Here we search for the biaxial strain in the (0001) plane that gives Si2GeSn (P-6m2) a mean nearest-neighbour distance of 2.4578 Å, within 0.0020 Å. Each run is a calculation with LDA in the unnamed plane-wave code. For this question, the runs are limited to -1.2, 0, +1.2 and +2.4 %. Other settings cannot be computed here.

We start at 0 % and get 2.4337 Å.

So far the value is too low. Here some physics helps: stretching a crystal usually moves its atoms apart. Following that, we try +2.4 % and get 2.4575 Å.

This result is within the tolerance, and we are done after two runs.